## Adjusting the share of Ge replaced by Si to set the lattice parameter c of BeGeAsP (Pm)

For BeGeAsP (Pm), the aim was to find the share of Ge replaced by Si at which the lattice parameter c came to 6.62 Å, to within 0.01 Å. This was done by calculations with SevenNet-0, using SevenNet 0.13.0. Calculations could be performed at 0, 25, 50 and 75 %, and at these settings alone.

A first run was made at 50 %. It gave 6.54 Å. As the result lay below the target and the direction was not yet known, a second run was made at 25 %. This gave 6.59 Å. The last two runs, joined by a straight line, pointed to about 10 %. The next run was therefore made at 0 %, the nearest setting available, and gave 6.62 Å. It fell within the tolerance, so the search stopped at this point.